This exercise finds the share of Sr replaced by Ca giving BaSrO2 (P-6m2) a lattice parameter c of 6.316 Å, within 0.008 Å. All runs are r2SCAN calculations in VASP. The calculations can be set up for the following settings and no others: 0, 33.3, 66.7 and 100 %.

Starting at 100 % gives 6.275 Å.

The first result, taken at an end of the range, was too low. This leaves only one direction open. Running with 66.7 % gives 6.321 Å.

The result lies within the tolerance, and the target of 6.316 Å is met after two runs.

An interpolation between the runs places exactly 6.316 Å at about 70.3 %.